Target: a lattice parameter b of 7.351 Å for MoTe4Br (P-1), within 0.020 Å. The setting varied is pressure, and each run uses PBE+D3(BJ) in VASP. The choice of setting is confined to 0, 1, 2 and 4 GPa.

The search starts at 0 GPa, which gives 7.703 Å.

Because pressure usually shortens the lattice parameters, a value that is too high points towards 1 GPa. That setting yields 7.581 Å.

Drawing a straight line through the last two results gives about 2.9 GPa, so the next run is at 2 GPa, the nearest setting. It gives 7.489 Å.

The straight line through the two most recent runs meets the target at about 3.5 GPa. At 4 GPa, the nearest setting, the result is 7.355 Å.

The result is close enough to the target, and no further runs are needed.